Task: find the biaxial strain in the (110) plane at which the Poisson's ratio of AlSb (zinc blende) reaches 0.287, within 0.003. Each trial is a PBEsol calculation in Quantum ESPRESSO 7.5. Keep in mind that calculations are possible at -3, -1.5, 0, +1.5 and +3 % only.

The first run, at 0 %, gives 0.270. Next, to find out which way to move from a value that is too low, we run at +3 %: 0.234. A straight line through the last two runs reaches the target at about -1.4 %. The nearest available setting is -1.5 %, which gives 0.285. This result lies within the tolerance, and the search ends here.